In-plane stress of CaH2O2 (P-3m1) as a function of biaxial strain in the (0001) plane

Using PET-OMat-S+D3(BJ) in UPET 0.3.1, runs at several settings of the biaxial strain in the (0001) plane are made until the in-plane stress of CaH2O2 (P-3m1) lies within 0.200 GPa of 1.956 GPa. Calculations are available only at -1.5, -0.75, +0.75 and +1.5 %.

At -1.5 %, the first run yields -2.005 GPa. It is known that more stretching needs more tensile stress. With the value so far too low, the search moves to -0.75 %, which yields -0.972 GPa. A straight line through the two latest runs meets the target at roughly +1.38 %. The next run is therefore at +1.5 %, the nearest available setting, giving 1.927 GPa. This meets the target of 1.956 GPa within the tolerance, and no further runs are needed.